Target maximum zone-centre phonon frequency without LO shift within a group of crystals that contain arsenic

Among 9 crystals that contain arsenic, which one has a maximum zone-centre phonon frequency without LO shift of 1025.9 cm⁻¹, within 10.0 cm⁻¹? GFN1-xTB calculations in tblite 0.8.0 are run for one candidate at a time.

Candidates and their known mean atomic mass:

```
candidate   structure  mean atomic mass (u)
InB3As4         P-43m                 55.87
Al6SbAs3P2       P3m1                 47.53
GaB3As2N2          Cm                 35.00
AlGa4SbAs4      I-4m2                 72.73
In5As4P         I-4m2                 90.48
Ga5SbAs4          R3m                 77.01
Ga4As3P          Pmm2                 66.83
Ga2In5As6P        R3m                 85.29
AlGa5As6           Pm                 68.76
```

For crystals that contain arsenic, earlier results indicate that the maximum zone-centre phonon frequency without LO shift is mostly lower where the mean atomic mass is higher. The search uses this to decide which candidate to try.

The first candidate is InB3As4. Its maximum zone-centre phonon frequency without LO shift is 577.2 cm⁻¹. Below the target. A lower mean atomic mass is needed, so GaB3As2N2 comes next, with 35.00 u. Its result is 1024.9 cm⁻¹. This crystal meets the target. Done.